## Choosing among crystals that contain oxygen to match a set formation energy

Using LDA in VASP 6.6.1, we look through 12 crystals that contain oxygen one by one for a formation energy of -3.131 eV/atom, within 0.090 eV/atom. Earlier calculations give the following mean nearest-neighbour distances for the candidates.

| candidate | structure | mean nearest-neighbour distance (Å) |
|---|---|---|
| SrGeO3 | cubic perovskite | 2.052 |
| AlAuC2O6 | R-3 | 1.462 |
| ZnO | zinc blende | 1.951 |
| AgTcO4 | I4_1/a | 1.833 |
| TaNb2PbO6 | Amm2 | 2.050 |
| Ba2HfTiO6 | Amm2 | 2.113 |
| MgCu3O4 | P3m1 | 1.909 |
| HfWSiGeO8 | P-1 | 1.839 |
| Ca2TaBiO6 | I4/m | 2.094 |
| YScO3 | R3c | 2.076 |
| Sr2HfSnO6 | Fm-3m | 2.192 |
| Sr4ZrTiMn2O12 | I4/mmm | 2.039 |

Among crystals that contain oxygen, a larger mean nearest-neighbour distance has mostly gone with a lower formation energy in earlier results. We use this to choose the next candidate.

Starting with ZnO, the result is -1.717 eV/atom.

This is above the target, so we move to a crystal with a larger mean nearest-neighbour distance, namely Sr2HfSnO6 (2.192 Å), which gives -3.220 eV/atom.

This is the crystal we were looking for, so the search ends here.